The strain along [010] under uniaxial stress giving a uniaxial stress of -2.32 GPa ± 0.30 GPa for Mg2Zn3CdO6 (Cm) is sought. Runs are made with PBEsol in VASP. Only the settings -3, -1.5, +1.5 and +3 % are available for calculation.

Starting at +3 %, a value of 3.06 GPa is found.
Result so far: too high. It is known that more stretching needs more tensile stress. Accordingly, +1.5 % was run next and gave 1.58 GPa.
By a straight line through the two latest results, the target lies at about -2.5 %. The run at -3 %, nearest to it, gives -3.36 GPa.
The last two runs, joined by a straight line, put the target near -2.1 %. At -1.5 %, the nearest available setting, -1.63 GPa is obtained.
The results for the neighbouring settings -3 % and -1.5 % enclose the target of -2.32 GPa, but neither lies within the tolerance, so no suitable setting was found. The nearer of the two is -1.5 %, which gave -1.63 GPa. Interpolating linearly, the target is reached at about -2.1 %.